## Picking one crystal from crystals of space group P-4m2 that contain oxygen by its maximum zone-centre phonon frequency without LO shift

Target: a maximum zone-centre phonon frequency without LO shift of 687.58 cm⁻¹, within 10.00 cm⁻¹, among 11 crystals of space group P-4m2 that contain oxygen. Calculations run one candidate at a time, with PBEsol in VASP.

From earlier calculations, volume per atom for each candidate is as follows.

```
candidate  volume per atom (Å³)
GeSnO4                    10.64
ZnHgO2                    14.38
ScNbO4                    10.42
NbVO4                      9.81
TaAlO4                     9.76
LuTaO4                    10.84
CdCuO2                    11.73
CdCoO2                    13.43
ZrNbO4                    10.68
MgHg3O4                   15.97
Hf3TiO8                   10.52
```

The choice follows earlier results for crystals of space group P-4m2 that contain oxygen: those with a larger volume per atom mostly have a lower maximum zone-centre phonon frequency without LO shift.

The search begins with CdCoO2, whose maximum zone-centre phonon frequency without LO shift is 450.79 cm⁻¹. To raise the result, the next crystal has a smaller volume per atom: TaAlO4, at 9.76 Å³. Its calculation gives 770.74 cm⁻¹. A linear estimate from the last two results points to a volume per atom near 10.71 Å³. The closest remaining candidate is ZrNbO4, at 10.68 Å³, which gives 642.31 cm⁻¹. Linear estimate from the last two results: a volume per atom of about 10.36 Å³. Next is ScNbO4 (10.42 Å³), the closest left, with 658.75 cm⁻¹. That is below the target, so the next candidate should have a smaller volume per atom: NbVO4, whose volume per atom is 9.81 Å³. It gives 681.27 cm⁻¹. This is the crystal sought, and the search ends.